## Determination of the biaxial strain in the (11-20) plane that gives CdTe (wurtzite) a specified band gap

For CdTe (wurtzite), the biaxial strain in the (11-20) plane is varied until the calculated band gap equals 1.921 eV within 0.020 eV. All runs use TASK in VASP. All crystal structures had been relaxed with HSE06 before the present calculations were made. Only the following settings can be evaluated: 0, +1, +2 and +3 %.

A first calculation at 0 % yields 1.961 eV.

The first run used the setting at one end of the available range, and its result was too high. Only settings on one side therefore remain, and the next run uses +1 %. It gives 1.859 eV.

The neighbouring settings 0 % and +1 % give results on either side of 1.921 eV, and both miss the tolerance. The best available setting is therefore 0 %, with 1.961 eV. On a straight line between the two results, the target corresponds to about +0.4 %.